Using PW91 in VASP 6.6.1, I look for the biaxial strain in the (001) plane at which CsMn2P2 (I4/mmm) reaches an in-plane stress of 0.83 GPa, within 0.20 GPa. The settings I can compute are limited to -1.6, -0.8, +0.8 and +1.6 %.

I start at +1.6 % and obtain 1.61 GPa.

The value so far is too high. Since more stretching needs more tensile stress, I moved to +0.8 %, which gives 0.83 GPa. This meets the target within the tolerance, which ends the search after two runs.